Task: find which of 14 crystals that contain carbon has a bulk modulus of 57.5 GPa, within 10.0 GPa. The bulk modulus is calculated for one candidate at a time, with MACE-MPA-0 in MACE 0.3.16.

Earlier calculations give the formation energy of each candidate:

<table>
<tr><th>candidate</th><th>structure</th><th>formation energy (eV/atom)</th></tr>
<tr><td>Zr3Ta3Al2C4</td><td>P3m1</td><td>-0.67</td></tr>
<tr><td>Mn6InGeC2</td><td>P4/mmm</td><td>-0.11</td></tr>
<tr><td>Si5Ge4C</td><td>Imm2</td><td>0.18</td></tr>
<tr><td>GePb3C2</td><td>P3m1</td><td>1.09</td></tr>
<tr><td>HfC</td><td>rock salt</td><td>-1.03</td></tr>
<tr><td>PrMn2Ge2C</td><td>P4/mmm</td><td>-0.39</td></tr>
<tr><td>Ti4Cr4CN7</td><td>Amm2</td><td>-1.00</td></tr>
<tr><td>ZrHf2C2N</td><td>P3m1</td><td>-1.30</td></tr>
<tr><td>Hf3CN2</td><td>P-3m1</td><td>-1.59</td></tr>
<tr><td>AlGaMo4C2</td><td>P-6m2</td><td>-0.18</td></tr>
<tr><td>TiTa2VC4</td><td>P4/mmm</td><td>-0.71</td></tr>
<tr><td>Ti2TaNbC4</td><td>P4/mmm</td><td>-0.78</td></tr>
<tr><td>SiSnC2</td><td>P-4m2</td><td>0.29</td></tr>
<tr><td>Hf2Ta3MoC6</td><td>Cm</td><td>-0.69</td></tr>
</table>

Guide for the choice: among crystals that contain carbon, a higher formation energy has mostly come with a lower bulk modulus in earlier results.

Run 1 is Si5Ge4C. The bulk modulus comes out at 70.7 GPa.

Too high. Next is a crystal with a higher formation energy: SiSnC2, at 0.29 eV/atom. It gives 151.5 GPa.

For SiSnC2 the result moved away from the target. The formation energy is a rough guide only. We continue. Since the value is too high, I choose a crystal with a higher formation energy, namely GePb3C2 at 1.09 eV/atom. Its result is 53.7 GPa.

This is the crystal in question, and the search is done.